Finding the strain along [110] under uniaxial stress that gives CaSn3 (Cu3Au type) a chosen uniaxial stress

We ask at which strain along [110] under uniaxial stress the uniaxial stress of CaSn3 (Cu3Au type) reaches 1.1 GPa, within 0.1 GPa, and answer with PBE calculations in CP2K 2026.2. Here the calculation accepts only a few settings, namely -2, -1, +1 and +2 %.

At -1 %, our first run yields -0.7 GPa. So far the result is too low. We know that more stretching needs more tensile stress. This points us to +1 %, and the run there gives 0.6 GPa. A linear estimate from the last two runs points to about +1.8 %. We run at +2 %, the closest setting we have, and get 1.1 GPa. This result meets the target within the tolerance, and the search ends.